### Picking one of the crystals of space group P31m by its Debye temperature

This search covers 12 crystals of space group P31m. The target is a Debye temperature of 156.4 K, within 5.0 K. We run Stillinger-Weber in LAMMPS 22 Jul 2025 for one candidate at a time.

For every candidate, the mean atomic mass is known in advance. Here it is.

| candidate | mean atomic mass (u) |
|---|---|
| Cd6SeS5 | 76 |
| Cd3Hg3TeSe2S3 | 110 |
| Cd5HgSe6 | 103 |
| Zn6Te5S | 89 |
| ZnCd5SeS5 | 72 |
| Zn6Te5Se | 92 |
| Cd5HgSeS5 | 83 |
| ZnHg8Te6S3 | 141 |
| Zn3Hg3Te2Se3S | 110 |
| Hg3SeS2 | 124 |
| Zn6Te3SeS2 | 77 |
| Zn6Cd6Te2SeS9 | 70 |

Which candidate comes next? For crystals of space group P31m, earlier results help. A higher mean atomic mass there mostly means a lower Debye temperature.

The search begins with Zn6Te5Se, which gives 226.8 K. The result is too high. Next comes a crystal with a higher mean atomic mass. We take Hg3SeS2 (124 u) and get 189.1 K. This is too high. So we pick a crystal with a higher mean atomic mass: ZnHg8Te6S3, with 141 u. It gives 159.6 K. This is the crystal we were looking for.